**Pressure needed for a target density in HgO (rock salt)**

The question is which pressure brings the density of HgO (rock salt) to 13.35 g/cm³, within 0.06 g/cm³. It is answered with r2SCAN in VASP. The data set covers 0, 4, 8, 12 and 16 GPa and no other settings.

At 8 GPa, the first run gives 13.08 g/cm³. So far the result is too low. We know that pressure raises the density. This points to 12 GPa, which gives 13.37 g/cm³.

That is within the tolerance. In total the search took two runs. An interpolation between the runs gives exactly 13.35 g/cm³ at about 11.72 GPa.